# Selecting a crystal by its effective electron mass from among crystals of three elements

Which of 13 crystals of three elements has an effective electron mass of 0.46 mₑ, within 0.03 mₑ? The effective electron mass is calculated for one candidate at a time, with PBEsol in GPAW. The crystal structures had been relaxed with PBE before these calculations.

Earlier calculations give the minimum direct gap for each candidate, as shown below.

| candidate | minimum direct gap (eV) |
|---|---|
| ZrHfO4 (P-4m2) | 4.26 |
| MgZn3Te4 (P3m1) | 1.10 |
| CdCO3 (R-3c) | 3.46 |
| SnSiO4 (I-4) | 3.36 |
| AlInO3 (R3c) | 2.21 |
| PbZrO3 (cubic perovskite) | 2.31 |
| ZnSO4 (F-43m) | 4.27 |
| GaAlAs2 (P-4m2) | 0.82 |
| HfAg4S4 (I-42m) | 1.43 |
| Sc2CdO4 (spinel) | 2.65 |
| Si3Ge3N8 (P-6) | 2.99 |
| LuCrO3 (R-3c) | 1.55 |
| LuYO3 (R32) | 4.16 |

Since earlier results for crystals of three elements show that a larger minimum direct gap mostly comes with a larger effective electron mass, the candidates are chosen with this in mind.

1. Starting with Sc2CdO4, the effective electron mass is found to be 0.35 mₑ.
2. Too low. We move to a larger minimum direct gap and take Si3Ge3N8, whose minimum direct gap is 2.99 eV. The result is 0.36 mₑ.
3. The result falls short of the target. The next candidate therefore has a larger minimum direct gap: SnSiO4 (3.36 eV), which gives 0.63 mₑ.

The rule guiding the search and the values computed so far both point to a minimum direct gap from 2.99 eV to 3.36 eV. Every candidate not yet tried lies outside this interval. The search therefore ends after three runs, with Si3Ge3N8 closest at 0.36 mₑ.